Picking one of the crystals of space group P4/mmm that contain tungsten by its density of states near the Fermi level

Using PBEsol in Quantum ESPRESSO, the density of states near the Fermi level of 10 crystals of space group P4/mmm that contain tungsten is calculated one at a time until one comes to 0.784 states/eV per atom, within 0.030 states/eV per atom. From earlier calculations, the mean nearest-neighbour distance of each candidate is already known. Here they are:

| candidate | mean nearest-neighbour distance (Å) |
|---|---|
| TaWCN | 2.1633 |
| NbWSi4 | 2.6337 |
| PtRhW6 | 2.7769 |
| Ta2PtW | 2.7760 |
| WMo3 | 2.7118 |
| PtW2Ge5 | 2.7358 |
| K2ZrWO6 | 2.1279 |
| K2ZrWSe6 | 2.7238 |
| K2ZrWS6 | 2.5910 |
| TiRu6W | 2.6851 |

The choice was guided by earlier results for crystals of space group P4/mmm that contain tungsten, where those with a larger mean nearest-neighbour distance mostly had a higher density of states near the Fermi level.

First came K2ZrWS6. Its density of states near the Fermi level came out at 0.378 states/eV per atom. The result lies below the target. The next candidate was PtRhW6, with a larger mean nearest-neighbour distance of 2.7769 Å, and it gave 0.868 states/eV per atom. From the two latest results, a straight line suggests a mean nearest-neighbour distance of roughly 2.7450 Å. Among the remaining candidates, PtW2Ge5 is closest with 2.7358 Å. Its result was 0.766 states/eV per atom. With 0.766 states/eV per atom, PtW2Ge5 meets the target of 0.784 states/eV per atom. In all, this took three runs.